We look for the strain along [100] under uniaxial stress that brings the volume per atom of SiGeO4 (Cmmm) to 8.76 Å³, with a tolerance of 0.01 Å³, using PBEsol calculations in VASP 6.6.1. The set of available settings is limited to -2, -1, 0, +1 and +2 %.

At -1 %, the first calculation gives 8.56 Å³. The value so far is too low. Since stretching a crystal usually gives it more volume, the next setting should be +1 %, which gives 8.69 Å³. A linear estimate from the last two runs puts the target at about +2.1 %. The nearest setting we can use is +2 %, giving 8.76 Å³. That is within the tolerance, so the search finishes after three runs.

Below is a summary of all the runs, kept in the order in which they were made.

```json
[
  {"strain (%)": -1, "volume per atom (Å³)": 8.56},
  {"strain (%)": 1, "volume per atom (Å³)": 8.69},
  {"strain (%)": 2, "volume per atom (Å³)": 8.76}
]
```